### Crystals of three elements screened for a target volume per atom

Out of 10 crystals of three elements, one with a volume per atom of 34.7 Å³ is wanted, within 0.6 Å³. The volume per atom of each candidate is calculated separately, with PET-OMat-S+D3(BJ) in UPET 0.3.1.

Each candidate's mean atomic mass is already available and is shown in the table below.

```
candidate	mean atomic mass (u)
GaInTe2 (P-3m1)	109.94
RbInBr4 (P2_1/c)	86.65
Nb2AsP (Pc)	72.93
Zn2CdS3 (Imm2)	56.56
SiSeS (P2/m)	46.37
AlIn3P4 (P3m1)	61.92
MoSeS (Imm2)	68.99
GaIn3S4 (P3m1)	67.80
KAlTe2 (I4/mcm)	80.32
In2AsP (F-43m)	83.88
```

The selection is guided by a trend seen in earlier results for crystals of three elements: a higher mean atomic mass mostly comes with a larger volume per atom. Starting with AlIn3P4, the calculated volume per atom is 24.1 Å³. The result is below the target. We therefore move to a crystal with a higher mean atomic mass, namely RbInBr4 (86.65 u), which gives 34.4 Å³. That value is close enough to 34.7 Å³, so this crystal is the one sought, found after two runs.